Among 12 crystals that contain molybdenum, one is wanted with a phonon-limited resistivity at 300 K of 15 μΩ cm, give or take 1 μΩ cm. The phonon-limited resistivity at 300 K comes from PBEsol calculations in the unnamed plane-wave code, run for one candidate at a time. Earlier calculations already give the Drude plasma energy for every candidate, as listed here.

```
candidate,structure,Drude plasma energy (eV)
TiMoN,Imma,3.98
Ta2NbMo3,P4/mmm,7.93
GaMo2C,R3m,5.10
CoMoSi4,P4/mmm,4.03
WMoSi2Ge2,P4mm,2.51
WMo3,P2/m,8.32
MoSb,WC type,4.44
V3MoSi2,Fmm2,3.61
TaNb2MoC2,P3m1,3.96
CoCuRhMo,I-4m2,4.58
Ti2Mo3,R-3m,4.36
CuRuMo2,Cmmm,6.24
```

For crystals that contain molybdenum, earlier results point to a simple pattern: the Drude plasma energy and the phonon-limited resistivity at 300 K tend to move in opposite directions. A higher Drude plasma energy mostly means a lower phonon-limited resistivity at 300 K, and the choice follows from that.

The first crystal calculated is GaMo2C. Its phonon-limited resistivity at 300 K is 17 μΩ cm.

That is too high, so the next candidate has a higher Drude plasma energy: Ta2NbMo3, with 7.93 eV. It gives 4 μΩ cm.

The value falls short, so the search turns to CuRuMo2, whose Drude plasma energy is lower at 6.24 eV. Its result is 15 μΩ cm.

That is close enough to 15 μΩ cm, which makes this the crystal the search was after.